**Adjusting strain along [010] under uniaxial stress to reach a chosen volume per atom in Al2Ru (Fddd)**

This workflow looks for the strain along [010] under uniaxial stress that brings the volume per atom of Al2Ru (Fddd) to 13.827 Å³, allowing a deviation of 0.020 Å³, and answers the question with AM05 calculations in VASP 6.6.1. No runs can be made between the listed settings, which are 0, +1.2, +2.4 and +3.6 %.

The initial run is made at 0 % and returns 13.677 Å³. It is known that stretching a crystal usually gives it more volume. With the value so far too low, the workflow continues on the side this indicates and calculates +1.2 %, which yields 13.787 Å³. The last step moved the value in the right direction but not far enough, so the next run goes further, to +2.4 %, and gives 13.896 Å³. The settings +1.2 % and +2.4 % are neighbours among those available, and the target of 13.827 Å³ lies between their results, yet neither result falls within the tolerance. The closest is +1.2 %, with 13.787 Å³. A straight line between the two results reaches the target at about +1.6 %.

For reference, the runs described so far are listed below in the order in which they were performed.

| strain (%) | volume per atom (Å³) |
|---|---|
| 0 | 13.677 |
| 1.2 | 13.787 |
| 2.4 | 13.896 |